The share of Si replaced by Pb that gives SiGe (zinc blende) a chosen volume per atom

This entry records a search for the share of Si replaced by Pb at which SiGe (zinc blende) attains a volume per atom of 25.969 Å³ to within 0.500 Å³, using PBE in GPAW. For this question the available runs cover 0, 25, 50, 75 and 100 % only.

Starting at 75 %, the calculation gives 29.984 Å³. This is too high, and since a single run does not show which way to go, a second one is made at 25 %, giving 24.382 Å³. A linear estimate from the last two results puts the target near 39 %, so the next run is at 50 %, the closest setting available, and gives 27.039 Å³. The search ends without a setting inside the tolerance. The target of 25.969 Å³ lies between the results for 25 % and 50 %, which are neighbours among the available settings, but both miss it. The closest is 50 %, with 27.039 Å³. Interpolating linearly between them places the target at roughly 40 %.